Finding the biaxial strain in the (0001) plane at which Sb (R-3m) reaches a given strain normal to the plane

The question was which biaxial strain in the (0001) plane gave Sb (R-3m) a strain normal to the plane of 1.55 %, within 0.30 %. It was answered with calculations using PBEsol in VASP 6.6.1. Runs were possible only at the following settings: -2.4, -1.2, +1.2 and +2.4 %.

Starting at -2.4 %, the calculated value was 2.79 %. The current value was too high, and a crystal that is stretched in a plane usually gets thinner across it. Accordingly, +1.2 % was chosen as the next setting. Its run gave -1.28 %.

From the last two runs, a linear estimate placed the target near -1.3 %. The nearest available setting, -1.2 %, gave 1.35 %. With the result within the tolerance around the target of 1.55 %, the search was complete after three runs.